This protocol describes a search for the thickness of a film with (11-20) faces at which the ionisation energy of AlInSbAs (P3m1) equals 5.0 eV within 0.1 eV. All runs use N12 in VASP. The crystal structures had been relaxed with HSE06 before these calculations. In this protocol, the allowed settings are fixed to 4.3, 8.6, 13 and 17.3 Å. Intermediate settings cannot be run.

We start at 8.6 Å and obtain 4.8 eV.

This is too low, and one point alone does not tell us which way to move. The second run, at 17.3 Å, gives 4.5 eV.

Wrong direction. A run on the other side, at 4.3 Å, gives 5.0 eV.

With this, the target of 5.0 eV is met within the tolerance, and the search stops.